### Search for a wanted formation energy among crystals that contain strontium

Which of 11 crystals that contain strontium has a formation energy of -2.66 eV/atom, within 0.08 eV/atom? To answer this, the formation energy is calculated with r2SCAN in GPAW for one candidate after another.

The table below lists the volume per atom of every candidate, taken from earlier calculations.

\begin{tabular}{lr}
\hline
candidate & volume per atom (Å³) \\
\hline
SrAl2P2 (P6\_3/mmc) & 22.9 \\
SrMnCuAs2 (I-4m2) & 20.7 \\
SrPd2As2 (I4/mmm) & 20.0 \\
SrSnB2O6 (R-3) & 11.9 \\
SrNi2BiP (I4mm) & 20.3 \\
SrTiAl2O6 (I-42m) & 10.0 \\
SrGeSe3 (cubic perovskite) & 25.9 \\
SrPdPt (Imma) & 20.2 \\
SrBi2Se6 (P-31m) & 31.8 \\
NaSrCO3F (P-6m2) & 15.3 \\
SrTe (rock salt) & 37.6 \\
\hline
\end{tabular}

In earlier results for crystals that contain strontium, the volume per atom and the formation energy mostly rise together, so that a larger volume per atom tends to mean a higher formation energy. The candidates are picked with this in mind.

1. A first calculation for SrMnCuAs2 gives a formation energy of -0.76 eV/atom.
2. This is too high, so the next candidate has a smaller volume per atom: SrTiAl2O6, whose volume per atom is 10.0 Å³. It gives -3.04 eV/atom.
3. A linear estimate from the last two results places the target near a volume per atom of 11.8 Å³. The closest remaining candidate is SrSnB2O6 (11.9 Å³), which gives -2.62 eV/atom.

That value is close enough to -2.66 eV/atom, so this crystal is the one sought, found after three runs.